Here we search for the biaxial strain in the (10-10) plane that gives GaAlN2 (P3m1) a band gap of 2.53 eV, within 0.02 eV, using PBEsol in Quantum ESPRESSO. The choice is limited to 0, +0.5, +1 and +1.5 %, the only settings at which runs can be made.

The search begins at 0 %, which gives 2.59 eV. The first result, taken at an end of the range, was too high. That leaves settings on one side only, so we go on with +1 %, which yields 2.42 eV.

A linear estimate from the last two runs points to about +0.35 %, so we run at +0.5 %, the closest setting, and get 2.50 eV. Here the search ends without a match. The results for 0 % and +0.5 % bracket 2.53 eV, but neither is close enough. The best available is +0.5 %, giving 2.50 eV. Straight-line interpolation puts the target at about +0.33 %.

Here are all the runs from this text, in the order they were carried out.

```
strain (%),band gap (eV)
0,2.59
1,2.42
0.5,2.50
```